The pressure giving a band gap of 4.01 eV ± 0.01 eV for Zr3HfO8 (C2/m) is sought. Runs are made with r2SCAN in VASP. Only the settings 0, 4, 8 and 16 GPa are available for calculation.

Starting at 0 GPa, a value of 3.92 eV is found. 4 GPa was chosen next, because the first run, made at one end of the range, had given a value that was too low and left settings on only one side. It gave 3.97 eV. A straight line through the last two runs reaches the target at about 7.2 GPa. The nearest available setting, 8 GPa, gives 4.01 eV. The value is within the tolerance, and the search was stopped here, after three runs.

The runs described above are tabulated below in order of execution.

| pressure (GPa) | band gap (eV) |
|---|---|
| 0 | 3.92 |
| 4 | 3.97 |
| 8 | 4.01 |